Screening crystals that contain tin for a given mean nearest-neighbour distance

Using VASP with PW91, we calculate the mean nearest-neighbour distance of 12 crystals that contain tin one at a time until one comes within 0.020 Å of 2.485 Å.

Each candidate's mean atomic mass is known in advance, as the following table shows.

| candidate | mean atomic mass (u) |
|---|---|
| Ba3ZrSn2O9 (P-3m1) | 59.0 |
| SiGeSn2 (P-4m2) | 84.5 |
| Si3Ge9Sn4 (P3m1) | 75.8 |
| BaSrTiSnO6 (Pmmm) | 48.8 |
| Ge3Sn (Fmm2) | 84.1 |
| SnO2 (rutile) | 50.2 |
| VSnPbC (P3m1) | 97.2 |
| Si3Ge4Sn (P-4m2) | 61.7 |
| SiSn (Cm) | 73.4 |
| SnSiO4 (Cmmm) | 35.1 |
| Si7Ge8Sn (P-4m2) | 56.0 |
| Si2GeSn (Fmm2) | 61.9 |

Earlier results for crystals that contain tin show that those with a higher mean atomic mass mostly have a larger mean nearest-neighbour distance, which helps guide the choice here.

Our first calculation, for SnO2, yields 2.090 Å.

That is too low, so we turn to a crystal with a higher mean atomic mass: Ge3Sn, whose mean atomic mass is 84.1 u. It gives 2.561 Å.

From a linear estimate based on the last two results, the target lies at a mean atomic mass of about 78.6 u. Among those left, Si3Ge9Sn4 is nearest (75.8 u) and gives 2.523 Å.

A straight line through the last two results puts the target at a mean atomic mass of about 67.5 u. Of the remaining candidates, Si2GeSn (61.9 u) comes closest, and it gives 2.474 Å.

This is the crystal we were looking for, so the search stops here.